This search concerned the pressure needed for AlCuO2 (R-3m) to reach a lattice parameter a of 2.802 Å, within 0.002 Å. The lattice parameter a was calculated with PBEsol, using VASP 6.6.1. The calculations were restricted to the settings 0, 2, 4, 6 and 8 GPa, and no other values were accessible.

A first run was made at 0 GPa and gave 2.851 Å. At this stage the result was too high. It is known that pressure usually shortens the lattice parameters, so the search moved to 2 GPa. There the value was 2.837 Å. The last step had gone the right way but not far enough, so the next run was made further on, at 6 GPa. It gave 2.812 Å. Drawing a straight line through the last two results placed the target near 7.6 GPa. The closest setting available was 8 GPa, and it gave 2.801 Å. That value was close enough to 2.802 Å, and no further runs were made. In total the search took four runs.